## Target density of ZrSnO4 (Cmmm) by varying the biaxial strain in the (010) plane

Question: which biaxial strain in the (010) plane gives ZrSnO4 (Cmmm) a density of 6.270 g/cm³, to within 0.020 g/cm³? Runs with Quantum ESPRESSO 7.5 at the PBEsol level settle it. The calculations are limited to -3, -2, -1 and 0 %.

Starting at 0 %, we obtain 6.066 g/cm³.

The current value is too low. Stretching a crystal usually lowers its density, so -2 % is the next choice, and it gives 6.274 g/cm³.

This lies close enough to the target of 6.270 g/cm³, and the search is complete after two runs.

An interpolated setting of about -1.96 % would give exactly 6.270 g/cm³.